Which pressure gives Sn3Se4S2 (R3) the wanted density

The task is to find the pressure at which Sn3Se4S2 (R3) has a density of 5.67 g/cm³, to within 0.01 g/cm³. The calculations use PET-MAD-S 1.6+D3(BJ) in UPET. The calculations can be set up for the following settings and no others: 0, 0.5, 1, 1.5 and 2 GPa.

Starting at 0 GPa gives 5.44 g/cm³. So far the result is too low. We know that pressure raises the density. This points to 1 GPa as the next setting, which gives 5.60 g/cm³. From the last two runs, a linear estimate gives roughly 1.44 GPa. The nearest setting is 1.5 GPa, with a result of 5.67 g/cm³. The target is reached at 1.5 GPa, with 5.67 g/cm³. This took three runs.